Target band gap among crystals of space group F-43m that contain oxygen

This section searches 10 crystals of space group F-43m that contain oxygen for a band gap of 2.92 eV ± 0.20 eV. Calculations use PBE in Quantum ESPRESSO, one candidate at a time. Values of the volume per atom, known from earlier calculations, are:

| candidate | volume per atom (Å³) |
|---|---|
| ZnCuO2 | 12.0 |
| BaCaYNbO6 | 14.9 |
| BaCaYPO6 | 12.5 |
| ZrSiO4 | 23.7 |
| RbSrLaTeO6 | 16.1 |
| LiInIr4O8 | 12.5 |
| GeCO4 | 15.3 |
| MgGa4CdO8 | 11.4 |
| CaSO4 | 25.9 |
| MgZnAl4O8 | 9.8 |

For crystals of space group F-43m that contain oxygen, earlier results indicate that the band gap is mostly larger where the volume per atom is larger. Candidates are selected accordingly.

ZnCuO2 is calculated first. Result: 0.00 eV. Since the value is below the target, ZrSiO4 is chosen for its larger volume per atom (23.7 Å³). Result: 4.91 eV. Too high. Next candidate with a smaller volume per atom: GeCO4 (15.3 Å³), result 3.15 eV. A straight line through the last two results puts the target at a volume per atom of about 14.2 Å³. Of the candidates left, BaCaYNbO6 comes nearest, at 14.9 Å³, and it gives 3.00 eV. This is the crystal being searched for, and the search ends.